## Screening crystals that contain nitrogen for a target electronic permittivity

I am looking for a crystal among 12 crystals that contain nitrogen whose electronic permittivity is 4.77, give or take 0.10. Each candidate is calculated separately with PBEsol in Quantum ESPRESSO 7.5. Structural relaxation was done separately, with PBE, before the calculations reported here.

Earlier calculations give the band gap for each candidate, as follows.

| candidate | structure | band gap (eV) |
|---|---|---|
| ScAlN2 | P3m1 | 3.1 |
| ScGaN2 | P3m1 | 2.0 |
| BN | wurtzite | 5.0 |
| ScInN2 | Pmmn | 1.6 |
| AlN | P6_3/mmc | 3.2 |
| AlN | wurtzite | 4.0 |
| Si3N4 | I-43d | 3.9 |
| MgSiN2 | I-42d | 3.3 |
| ScBN2 | P3m1 | 2.0 |
| ScAlN2 | P-4m2 | 2.1 |
| ScInN2 | P3m1 | 1.3 |
| H4NF | P6_3mc | 6.1 |

Earlier results for crystals that contain nitrogen show that those with a larger band gap mostly have a lower electronic permittivity. This relation guides the choice among the candidates.

1. For H4NF, the first candidate, I get 1.78.
2. That is too low, so the next candidate should have a smaller band gap. I chose Si3N4, whose band gap is 3.9 eV. It gives 4.72.

This is the crystal I was looking for, so the search ends here.